## Picking out one of the films with (010) faces that contain silicon by its work function

We're looking among 11 films with (010) faces that contain silicon for one with a work function of 4.0 eV, to within 0.1 eV. We work through them one by one, using PBEsol in the unnamed plane-wave code.

Let's start from what we have: the mean nearest-neighbour distance of every candidate, known from earlier calculations.

```
candidate         crystal structure                     film  mean nearest-neighbour distance (Å)
TiPtSi(010)                    Pnma                    5.7 Å                                2.440
TiSi(010)                      Pnma                    7.2 Å                                2.435
MgSi(010)                       P-1                   11.5 Å                                2.566
Th2SiGe(010)                 Pmc2_1                   11.7 Å                                2.830
SiGe3SnPb2C(010)               Amm2                   20.7 Å                                2.353
PdPtSi2(010)                 Pmc2_1                    6.0 Å                                2.372
CoNiSi2(010)                      –  12 Å, Co at the surface                                2.233
VCoSi(010)                     Pnma                    3.5 Å                                2.212
TaWSi4(010)                    Cmmm                   12.0 Å                                2.559
W2Si3Ge(010)                   Cmmm                    7.9 Å                                2.544
W3Si5Ge(010)                   Fmm2                   20.5 Å                                2.558
```

For films with (010) faces that contain silicon, a larger mean nearest-neighbour distance has mostly gone with a smaller work function in earlier results, so that's a useful guide here. We begin with MgSi(010) and get a work function of 3.3 eV. Too low. Next is SiGe3SnPb2C(010), whose mean nearest-neighbour distance is smaller at 2.353 Å, and it gives 4.4 eV. Fitting a straight line through the last two results, we'd want a mean nearest-neighbour distance of roughly 2.430 Å. TiSi(010) comes closest among the rest at 2.435 Å. It gives 4.0 eV. That matches the target of 4.0 eV within the tolerance, so this crystal is the one we wanted.